The maximum zone-centre vibration frequency of Li2O (antifluorite) depends on the share of Li replaced by Na. Using PBEsol in VASP 6.6.1, we search for the setting that brings it to 584 cm⁻¹, within 20 cm⁻¹. Only the settings 0, 25, 62.5, 87.5 and 100 % can be used in the calculations.

The run at 0 % serves as a starting point and gives 729 cm⁻¹. An initial value above the target, obtained at the limit of the range, left settings on only one side to try. Next was 62.5 %: 440 cm⁻¹. The last two runs suggest, by a linear estimate, a setting of about 31 %. The closest one available is 25 %, and it yields 580 cm⁻¹. With this value the target of 584 cm⁻¹ is met within the tolerance, and the search is finished.